## Adjusting biaxial strain in the (0001) plane to reach a target density in Lu2O3 (P-3m1)

A series of PBE+D3 calculations in SIESTA was undertaken to establish the biaxial strain in the (0001) plane at which the density of Lu2O3 (P-3m1) lies within 0.01 g/cm³ of 10.14 g/cm³. The available settings are limited to -1.5, -0.75, 0, +0.75 and +1.5 %, and calculations at intermediate values are not possible.

The initial run was made at 0 % and produced 10.27 g/cm³. It is established that stretching a crystal usually lowers its density. Given that the value so far is too high, the next setting to examine is +0.75 %, and its result is 10.21 g/cm³. A straight line through the last two runs reaches the target at about +1.63 %. The nearest available setting is +1.5 %, which gave 10.14 g/cm³. At +1.5 %, the result of 10.14 g/cm³ lies within the tolerance, and the search was concluded after three runs.